The aim is to find, among 11 crystals of space group R3m, one with an elastic constant C11 of 299.91 GPa, to within 10.00 GPa. Candidates are calculated one after another with SevenNet-l3i5, using SevenNet.

Here are the volumes per atom of all candidates, taken from earlier calculations.

\begin{tabular}{lr}
\hline
candidate & volume per atom (Å³) \\
\hline
NbSi7C8 & 10.9 \\
HfTiCO & 11.5 \\
HfTiSiC & 14.3 \\
AlTlSeS & 22.8 \\
AgPd2Sn & 17.4 \\
Zr2Hf3B4N & 13.8 \\
Zn5Hg2TeS6 & 23.4 \\
HfMoSiC & 14.4 \\
V4SeS7 & 18.6 \\
Ga2In2Sb3P & 30.5 \\
Ga3In4As7 & 27.1 \\
\hline
\end{tabular}

To choose among the candidates, we use what earlier results show for crystals of space group R3m: a larger volume per atom mostly comes with a lower elastic constant C11. The search begins with NbSi7C8, whose elastic constant C11 is 364.76 GPa. That is above the target, so the next candidate has a larger volume per atom: HfMoSiC, at 14.4 Å³. It gives 266.64 GPa. A linear estimate through the last two points gives a volume per atom of about 13.2 Å³. The remaining crystal closest to that is Zr2Hf3B4N, at 13.8 Å³. It comes out at 305.60 GPa. This crystal is the one that was looked for, so the search stops here.